## Selecting among crystals of space group I-4 that contain selenium by effective electron mass

This search covers 13 crystals of space group I-4 that contain selenium. The goal is an effective electron mass of 0.20 mₑ within 0.03 mₑ, and candidates are calculated one after another using PBEsol in VASP. Earlier calculations give the following values of band gap for the candidates:

```
candidate    band gap (eV)
BPSe4                0.912
LiCdAgSiSe4          1.070
ZnAl2Se4             2.201
Li2GePbSe4           0.656
InAg2BSe4            0.456
GeSnSe4              1.143
AlGaCu2Se4           0.518
BeSeO4               4.116
GaInCdSe4            1.053
CaAl2Se4             2.884
NaIn2AgSe4           0.568
GaInHgSe4            0.712
LiGeBSe4             1.762
```

For crystals of space group I-4 that contain selenium, previous results indicate that the effective electron mass mostly rises with the band gap: a larger band gap tends to mean a larger effective electron mass. The choice of candidate follows this trend.

We start with GaInCdSe4. It gives 0.11 mₑ. Too low. We move to a crystal with a larger band gap, namely GeSnSe4 (1.143 eV), which gives 0.19 mₑ. That meets the requirement, and this crystal is the one the search was after. The search took two runs.